Calculations with optB88-vdW in CP2K 2026.2 are used to find the pressure at which the band gap of WS2 (R3m) comes to 0.950 eV, to within 0.006 eV. Calculations are available only at 0, 0.5, 1 and 1.5 GPa.

At 0 GPa, the starting point, the calculation gives 1.041 eV.
A value that is too high at the very edge of the range leaves only one direction open. Accordingly, 0.5 GPa is tried next, with a result of 1.001 eV.
A straight line through the last two runs reaches the target at about 1.14 GPa. The nearest available setting lies at 1 GPa, where the result is 0.967 eV.
Since the previous step went the right way but fell short, the next setting lies further on, at 1.5 GPa. It gives 0.937 eV.
No available setting meets the target. The results for the adjacent settings 1 GPa and 1.5 GPa bracket 0.950 eV, yet both fall outside the tolerance. The nearest result is that of 1.5 GPa, namely 0.937 eV, and a straight line between the two results reaches the target at roughly 1.28 GPa.